Sought: the biaxial strain in the (001) plane at which the mean nearest-neighbour distance of TiCoSb (half-Heusler) reaches 2.520 Å, within 0.001 Å. This is answered by calculations with PBEsol in VASP. Runs are restricted to the settings 0, +0.8, +1.6 and +2.4 %.

The first run is made at +1.6 %. Result: 2.538 Å.

The value so far is too high. Since stretching a crystal usually moves its atoms apart, 0 % was run next. It gave 2.519 Å. The target of 2.520 Å is met within the tolerance. The search is complete after two runs.